Among 10 crystals of space group R3m that contain phosphorus, one with a shear modulus of 28 GPa ± 1 GPa is to be found. PET-MAD-S 1.6 calculations in UPET 0.3.1 are made for one candidate at a time. From earlier calculations, the following values of formation energy are available for the candidates:

```
candidate  formation energy (eV/atom)
Al5AsP4                       −0.7087
ZnGeAsP                       −0.2318
LuAuPF                        −1.7872
Ag4PbP10                      −0.0824
B5P2N3                        −0.5166
Al5As2P3                      −0.6819
Rb2K2ZnP2                     −0.5173
Ga5As2P3                      −0.4826
Al5As3P2                      −0.6559
ZnSiAsP                       −0.1814
```

Earlier results for crystals of space group R3m that contain phosphorus show that those with a higher formation energy mostly have a lower shear modulus. This was used to guide the choice of candidates.

First, Al5AsP4 is tried, giving 46 GPa. Too high a value is found, so the search moves to a higher formation energy. For Rb2K2ZnP2, with −0.5173 eV/atom, 8 GPa is obtained. Following a straight line through the last two results, a formation energy of about −0.6180 eV/atom should fit. Al5As3P2, with −0.6559 eV/atom, is the nearest remaining and gives 42 GPa. Search outcome: no match. According to the guiding rule and the values computed so far, the wanted crystal should have a formation energy in the range −0.6559 eV/atom to −0.5173 eV/atom. No candidate left untested falls within this range. The closest value, 42 GPa, was given by Al5As3P2.